We seek a crystal among 10 crystals of space group P2/m with a band gap of 0.98 eV, within 0.04 eV. The band gap is computed for one candidate at a time. The calculations use PBE in ABINIT 10.8.3. Earlier calculations give the volume per atom of each candidate. The table lists these values.

| candidate | volume per atom (Å³) |
|---|---|
| Ca4SnPbO8 | 13.85 |
| YScAlGaN4 | 11.69 |
| HfTiMo2 | 17.20 |
| YSc2AlN4 | 11.73 |
| ZrNb5 | 18.87 |
| YAlGa2N4 | 10.93 |
| NbWMo2 | 16.38 |
| TiNb5 | 17.96 |
| AlInCu2O4 | 12.17 |
| HfNb5 | 18.79 |

We limit the rule to crystals of space group P2/m. For these, earlier results show that a larger volume per atom mostly means a smaller band gap. The next candidate is chosen accordingly. The first candidate is NbWMo2. Its band gap comes out as 0.00 eV. The result lies below the target. So we move to a smaller volume per atom. YScAlGaN4, with 11.69 Å³, gives 0.72 eV. This is too low. So a crystal with a smaller volume per atom comes next. That is YAlGa2N4, with a volume per atom of 10.93 Å³. It gives 0.99 eV. This crystal meets the target of 0.98 eV. The search stops here.